To find the share of Ni replaced by Fe that gives Ni2B (I4/mcm) a density of states near the Fermi level of 0.960 states/eV per atom (within 0.020 states/eV per atom), I ran VASP 6.6.1 with LDA at several settings. The structures were relaxed first, with PBE. These calculations used them as they were. We can only run it at 0, 37.5, 62.5, 87.5 and 100 %.

The first run, at 100 %, gave 0.997 states/eV per atom. My first run was at an end of the range. The value came out too high. That leaves settings on one side only, so I moved to 62.5 %. It gives 0.895 states/eV per atom. From the last two runs, a linear estimate gives roughly 86 %. So I ran 87.5 %, the nearest setting. That gave 0.948 states/eV per atom. This lies within the tolerance of the target. The search took three runs.